The aim is to find the biaxial strain in its plane at which the work function of NbWTe4 (single layer) reaches 4.993 eV within 0.005 eV. Each run uses r2SCAN in VASP 6.6.1. Only the settings -1, 0, +1 and +2 % are available for calculation.

At +2 %, the first run yields 5.040 eV. At the starting setting, which lies at one end of the range, the value came out too high. All remaining candidates lie on one side of this setting. Of these, +1 % was run next. Its result is 5.036 eV. The direction was right, but the step was short. At 0 %, further on, the result is 4.993 eV. The target is met within the tolerance. The search ends with this run.